A target transverse speed of sound among crystals that contain tantalum

Among 11 crystals that contain tantalum, we look for a transverse speed of sound of 2.752 km/s within 0.050 km/s, computing each candidate with PET-OMAD-S in UPET. Earlier calculations give the volume per atom for every candidate, as the following table shows.

```
candidate	structure	volume per atom (Å³)
TaNbSi2C4	P3m1	12.2
HfTaSi	Fmmm	16.9
Ta2NbC3	Immm	11.0
TaNb	P2_1/m	17.6
Ta3NbSiC3	Immm	12.4
Ta3NbSe6	Pm	19.4
HfTaC2	P4/mmm	11.5
Ta2Nb3WC6	C2/m	10.9
TaNbN	P4/nmm	12.9
HfTaC2	R-3m	11.5
TaNbC2	Pmm2	11.3
```

Among crystals that contain tantalum, a larger volume per atom has mostly gone together with a lower transverse speed of sound in earlier results, and the search makes use of this.

We start with Ta2Nb3WC6. The calculation gives 3.433 km/s. Too high. Next comes TaNbN, with a larger volume per atom of 12.9 Å³. We obtain 2.786 km/s. That is within the tolerance, so the search has found its crystal.